Aim: find the pressure at which ScGaN2 (P3m1) has a minimum direct gap of 3.312 eV (tolerance 0.010 eV). Method: G0W0@PBE, run in VASP 6.6.1. Geometries: taken from a prior relaxation with PBEsol. Possible settings for the runs: 0, 1.5, 3 and 6 GPa only.

The first calculation, at 0 GPa, comes out at 3.203 eV. A value below the target at the end of the range leaves only one direction open. The run with 3 GPa comes next and gives 3.288 eV. Still short of the target after the last step, so further in the same direction, to 6 GPa. Result: 3.353 eV. No setting meets the tolerance. 3 GPa and 6 GPa are neighbours and the target of 3.312 eV lies between their results, but neither is close enough. Closest is 3 GPa, at 3.288 eV. A straight line between the two reaches the target at about 4.1 GPa.

The runs, tabulated in the order they were performed:

```
pressure (GPa)  minimum direct gap (eV)
0                                 3.203
3                                 3.288
6                                 3.353
```